# Adjusting the in-plane stress of BiSCl (Pnma) by varying the biaxial strain in the (001) plane

To determine the biaxial strain in the (001) plane at which BiSCl (Pnma) attains an in-plane stress of -0.21 GPa, within 0.05 GPa, a series of LDA calculations was carried out in CP2K. Only the settings -1, -0.5, +0.5 and +1 % can be examined, as the runs are restricted to these values.

The value obtained at -1 %, the starting point, is -0.47 GPa.

Because more stretching needs more tensile stress, a result that is too low points to the side of the range where -0.5 % lies, and the run at that setting gave -0.23 GPa. This is close enough to the target of -0.21 GPa, and the search ended after two runs.